This section determines the share of Ni replaced by Mn that brings the volume per atom of TiNi2O4 (spinel) to 11.771 Å³ within 0.060 Å³. The calculations use rigid-ion Morse in LAMMPS. The setting must come from the list 0, 25, 50, 75 and 100 %, as these are the only values at which a run is possible.

At 0 %, the starting point, the calculation yields 10.565 Å³. An extreme setting starts the search, and its result falls short of the target. This leaves candidates on one side only. Among them, 25 % comes next and gives 10.848 Å³. The direction is correct, yet the step falls short. The next run, at 50 %, lies further on and yields 11.143 Å³. Still short of the target after a step in the right direction, we go on to 75 % and obtain 11.446 Å³. The previous step moves toward the target but stops short of it. A run further on, at 100 %, returns 11.759 Å³. This lies within the tolerance, and the search ends after five runs.